### Finding the biaxial strain in the (001) plane at which TaW2 (Fmmm) has a desired Fermi velocity

This study addressed the biaxial strain in the (001) plane required for a Fermi velocity of 7.31 ×10⁵ m/s in TaW2 (Fmmm), within 0.02 ×10⁵ m/s. The Fermi velocity was calculated with PBE using the unnamed plane-wave code. Only the settings -0.75, 0, +0.75 and +1.5 % were available for the calculations.

A first calculation was performed at 0 % and yielded 7.47 ×10⁵ m/s.

With the value above the target and only one run available, the direction was unknown. A second run at +0.75 % gave 7.32 ×10⁵ m/s. This met the target of 7.31 ×10⁵ m/s within the tolerance, completing the search after two runs.